Our task is to find the pressure at which LaAsO4 (I4_1/amd) has a minimum direct gap of 6.42 eV, within 0.03 eV. Calculations with HSE06+D3(BJ)-ATM, run in the unnamed code, will answer it. The atomic positions and cell shapes come from an earlier relaxation with LDA. Only the settings 0, 4, 8, 12 and 16 GPa are open to calculation, and no values in between can be tried.

Starting at 16 GPa, we find 6.58 eV. An extreme setting was used first, and it produced a value above what we want. The search can only go one way from there. The next run, with 12 GPa, gives 6.50 eV. A straight line through the last two runs reaches the target at about 8.0 GPa. The nearest setting available is 8 GPa, which gives 6.40 eV. This is within the tolerance, and the search ends here after three runs.